For Hf2TiNb2C5 (I4mm), we search for the pressure that gives a lattice parameter c of 22.2959 Å, within 0.0100 Å, using PBEsol as implemented in VASP. We compute this quantity only at 0, 2, 4, 6 and 8 GPa.

The first run, at 0 GPa, gives 22.3441 Å. With the current value too high, we turn to 2 GPa, because pressure usually shortens the lattice parameters. This run yields 22.2921 Å. The run at 2 GPa gives 22.2921 Å and meets the target of 22.2959 Å, after two runs in total.